This entry searches 9 single layers for an effective electron mass of 0.18 mₑ. A deviation of 0.04 mₑ is accepted. Each candidate is calculated in turn with PBEsol in VASP 6.6.1. The following table shows the band gap for each candidate. The values come from earlier calculations.

```
candidate     band gap (eV)
InCl3                 3.967
B2CS                  1.288
Pb4TeSeS2             1.096
Al2GaIn3S6            2.120
InI3                  1.834
BaSb2Te4              0.801
Zn3SiPb2Cl18          1.523
InBr3                 3.029
InSiTeS2              1.516
```

For single layers, the band gap and the effective electron mass tend to rise together. A larger band gap usually means a larger effective electron mass. The search uses this pattern.

1. First, InSiTeS2 is calculated. It gives 0.48 mₑ.
2. The value is too high. The search moves to a smaller band gap. For BaSb2Te4, with 0.801 eV, the result is 0.11 mₑ.
3. If the last two results are joined by a straight line, the target corresponds to a band gap of roughly 0.936 eV. Among those not yet calculated, Pb4TeSeS2 (1.096 eV) is nearest, and the result is 0.16 mₑ.

This crystal meets the target of 0.18 mₑ. The search ends here.